This search covers 11 crystals with the zinc-blende structure and targets a band gap of 4.46 eV within 0.10 eV. The band gap is calculated for each candidate in turn, with PW91 in FLEUR. We used structures previously relaxed at the PBEsol level. We list the known mean atomic mass for each candidate here.

```
candidate,mean atomic mass (u)
InN,64.41
GaSb,95.74
GaAs,72.32
TiC,29.94
TaGe,126.79
GaN,41.87
GaP,50.35
InSb,118.29
BeSe,43.99
BN,12.41
GaBi,139.35
```

Among crystals with the zinc-blende structure, a higher mean atomic mass has mostly gone with a smaller band gap in earlier results. We use this to pick candidates. BeSe comes first, and its band gap is 2.64 eV. The result is below the target. Next is TiC, with a lower mean atomic mass of 29.94 u, giving 0.42 eV. For TiC, the value went the wrong way despite its mean atomic mass, which shows that other factors matter too. The search goes on. Since the value falls short, we try BN, whose mean atomic mass is lower at 12.41 u. It gives 4.52 eV. With this result the crystal meets the target of 4.46 eV, and we stop after three runs.